Calculations with PET-MAD-S 1.6 in UPET are used to find at which share of Se replaced by S the longitudinal speed of sound of Y4P2Se3 (P-43m) comes to 4.346 km/s, within 0.040 km/s. Only the settings 0, 33.3, 66.7 and 100 % can be used.

First run: 100 %, giving 4.707 km/s. The first run was at an end of the available range, and the result came out too high. This leaves settings on one side only. The next choice is 66.7 %, which gives 4.326 km/s. The result meets the target of 4.346 km/s within the tolerance. The search ends after two runs.